This search asks at which biaxial strain in the (10-10) plane SiC (wurtzite) reaches a volume per atom of 10.28 Å³, within 0.03 Å³. VASP with PBEsol supplies the values. Only the settings -0.8, 0, +0.8 and +1.6 % are available for a run, and the search stays within them.

Starting at 0 %, we find 10.36 Å³. The current result is too high. Since stretching a crystal usually gives it more volume, the next run moves to -0.8 %, which gives 10.22 Å³. No available setting meets the target of 10.28 Å³. The neighbouring settings -0.8 % and 0 % bracket it, yet both miss the tolerance. Of the two, -0.8 % comes closest at 10.22 Å³, and a linear interpolation places the target near -0.46 %.